Here we ask which of 14 crystals of four elements comes within 0.10 mₑ of an effective hole mass of 0.48 mₑ. Calculations with PBE in CP2K are run for one candidate after another.

Earlier calculations provide the minimum direct gap of every candidate, as listed here.

```
candidate    structure  minimum direct gap (eV)
BaCaTi2O6         Imm2                     2.45
AlGaBN3           P3m1                     3.22
LuScInN3          Imm2                     1.55
ZnCdGe2O6           R3                     1.76
KScTi2O6         I-42m                     1.91
Si2GeCO8            P3                     3.96
Os2P2NF             Pc                     0.61
LiCdPO4            I-4                     3.73
In8TeSeS6           Cm                     1.41
Al3GaSb2P2       P-4m2                     0.80
YSc2GaN4           R3m                     1.49
BaSrHf2O6        Fm-3m                     3.65
Bi2Sb2Te5Se         Pm                     0.39
B3SbAsP           P3m1                     1.42
```

Earlier results show that, for crystals of four elements, the effective hole mass is mostly larger where the minimum direct gap is larger. This is the rule we use to pick candidates.

We begin with KScTi2O6, which gives 1.08 mₑ.

The value lies above the target, so we turn to In8TeSeS6, whose minimum direct gap of 1.41 eV is smaller. It comes out at 0.83 mₑ.

A straight line through the last two results puts the target at a minimum direct gap of about 0.71 eV. Of the candidates left, Al3GaSb2P2 comes nearest (0.80 eV), and it gives 0.19 mₑ.

So the search ends without a match. Going by the results so far and the rule that guided the search, the crystal we want should have a minimum direct gap between 0.80 eV and 1.41 eV, but none of the untried candidates falls in that range. The closest result was that of Al3GaSb2P2, at 0.19 mₑ.